Which of 16 crystals that contain tantalum has a density of states near the Fermi level of 0.656 states/eV per atom, within 0.030 states/eV per atom? The density of states near the Fermi level is calculated with PBE in FLEUR, one candidate at a time.

Known values of the mean atomic mass for the candidates are as follows.

```
candidate,mean atomic mass (u)
TaMoC2 (R-3m),75.2
Ta2Ga (P6_3/mmc),143.9
TaNb2C3 (Immm),67.1
Ta4AsBr (P4mm),146.4
TaCo2Ru (P4/mmm),100.0
TaRu2Sn (Heusler),125.4
YHf2Ta (Pmm2),156.7
TaNb2C3 (P-3m1),67.1
HfTaWC3 (I4mm),96.6
TiTaPb2O6 (P4/mmm),73.9
Ta3NbC4 (Pmm2),85.5
ZrTaGe2 (R-3m),104.4
TaGa (Cmmm),125.3
TaC (zinc blende),96.5
La2TaNbN4 (P-6m2),76.0
HfTaSi4 (F222),78.6
```

Earlier results for crystals that contain tantalum show that those with a higher mean atomic mass mostly have a higher density of states near the Fermi level. This guides the choice of candidates.

First, ZrTaGe2 is calculated, giving 0.552 states/eV per atom. The result falls short of the target, so the search turns to a higher mean atomic mass. With TaGa, whose mean atomic mass is 125.3 u, the value is 0.405 states/eV per atom. Against the rule of thumb, TaGa lies further from the target. Other factors besides the mean atomic mass evidently play a part, and the search goes on. As the value is below the target, Ta4AsBr is tried next, having a higher mean atomic mass (146.4 u). It yields 0.675 states/eV per atom. This matches the target of 0.656 states/eV per atom within the tolerance, so the search is complete.